Setting the maximum zone-centre phonon frequency without LO shift of Cu2ZnSnSe4 (I-4) by biaxial strain in the (001) plane

For Cu2ZnSnSe4 (I-4), which biaxial strain in the (001) plane gives a maximum zone-centre phonon frequency without LO shift of 231.4 cm⁻¹ within 0.7 cm⁻¹? Calculations with r2SCAN in the unnamed plane-wave code answer this. The calculations cover -2, -1, 0, +1 and +2 %. No other settings are available.

The first run is at 0 %. It gives 225.3 cm⁻¹. Too low, and one point cannot show the trend. Second run at -1 %: 228.6 cm⁻¹.

A straight line through the last two runs reaches the target at about -1.8 %. The nearest available setting is -2 %. It gives 231.8 cm⁻¹. This falls within the tolerance, and the search is done.